I looked for the thickness of a film with (100) faces at which LiGaS2 (Pmn2_1) has an ionisation energy of 5.99 eV, allowing 0.01 eV either way, using PBEsol in GPAW 26.7.0. Please keep in mind that the runs are restricted to 5.7, 9.5, 13.3 and 17.1 Å.

The first run, at 13.3 Å, gave 6.05 eV.

This value is too high. As one run does not show which way to go, I tried 17.1 Å next, which gave 5.99 eV.

With 5.99 eV at 17.1 Å, the target of 5.99 eV is met, after two runs.